To find a crystal among 13 crystals of space group P4/nmm that contain palladium with a density of 9.08 g/cm³ (within 0.20 g/cm³), candidates were calculated one after another at the PBEsol level using GPAW. For every candidate, the mean atomic mass was available beforehand and is given below.

```json
[
  {"candidate": "CaGa2CdPd", "mean atomic mass (u)": 80},
  {"candidate": "PdIrGe", "mean atomic mass (u)": 124},
  {"candidate": "CoPdGe", "mean atomic mass (u)": 79},
  {"candidate": "PdSiGe", "mean atomic mass (u)": 69},
  {"candidate": "CeGa2Pd2", "mean atomic mass (u)": 98},
  {"candidate": "InNiPd", "mean atomic mass (u)": 93},
  {"candidate": "VNiPd", "mean atomic mass (u)": 72},
  {"candidate": "LaAl2Pd2", "mean atomic mass (u)": 81},
  {"candidate": "NiPd", "mean atomic mass (u)": 83},
  {"candidate": "SrGa2CdPd", "mean atomic mass (u)": 89},
  {"candidate": "NbPdGe", "mean atomic mass (u)": 91},
  {"candidate": "PdRuGe", "mean atomic mass (u)": 93},
  {"candidate": "NiAgPdSn", "mean atomic mass (u)": 98}
]
```

For crystals of space group P4/nmm that contain palladium, earlier results indicate that the density is mostly higher where the mean atomic mass is higher. We use this to guide the choice.

1. Calculated first, PdIrGe has a density of 13.35 g/cm³.
2. The value lies above the target, and the next candidate, PdRuGe, has a lower mean atomic mass of 93 u. It yields 10.31 g/cm³.
3. On a linear estimate, the target should be met at a mean atomic mass near 80 u. CaGa2CdPd, with a mean atomic mass of 80 u, is the nearest of the remaining crystals and gives 6.57 g/cm³.
4. On a linear estimate from the two most recent results, the target corresponds to a mean atomic mass near 89 u. The closest remaining candidate is SrGa2CdPd, at 89 u. Its result is 7.00 g/cm³.
5. With the result below the target, we turned to NbPdGe, whose mean atomic mass of 91 u is higher, and found 9.22 g/cm³.

Since this lies within the tolerance, this crystal is the one that was looked for, and five runs were needed in all.